For TiN (rock salt), the strain along [001] under uniaxial stress is varied until the volume per atom equals 9.12 Å³ within 0.02 Å³. Each run uses PBEsol in VASP. Only the settings -3, -1.5, 0, +1.5 and +3 % are accessible to the calculations.

A first calculation at +1.5 % gives 9.40 Å³.

The current value is too high. Since stretching a crystal usually gives it more volume, the next run moves to -1.5 %, which gives 9.21 Å³.

Fitting a straight line to the last two results puts the target near -2.9 %. The run is made at -3 %, the nearest available setting, and gives 9.12 Å³.

The target is met at -3 %, with 9.12 Å³, after three runs.